There are 12 crystals of three elements to choose from. We want one whose effective hole mass is 1.20 mₑ, to within 0.07 mₑ. The effective hole mass is calculated for each candidate in turn, with VASP at the r2SCAN level. The crystal structures were relaxed beforehand with PBEsol.

Earlier calculations cover the band gap of each candidate. The values are collected in this table.

```
candidate  structure  band gap (eV)
Zr4Se3S5          Cm          0.347
In2BP3         I-4m2          0.476
Y2Sc3N5       I4/mmm          0.376
Al3AsP2         Imm2          1.792
GeNi2O4       spinel          2.067
HfP2S6          Fdd2          2.686
YAlN2          P-4m2          1.297
BPS4             I-4          2.635
BaCeO3          Pnma          2.487
CaTa2O6     P4_2/mnm          3.111
LuVO4         I4_1/a          2.859
Mg2GeO4       spinel          4.046
```

Earlier results for crystals of three elements show a trend. Those with a larger band gap mostly have a larger effective hole mass. We use this to guide the choice.

The search begins with CaTa2O6, which gives 2.44 mₑ.

Since the value is too high, we look for a smaller band gap. YAlN2 has 1.297 eV. It gives 1.16 mₑ.

The result is close enough to the target. So this crystal is the one we wanted.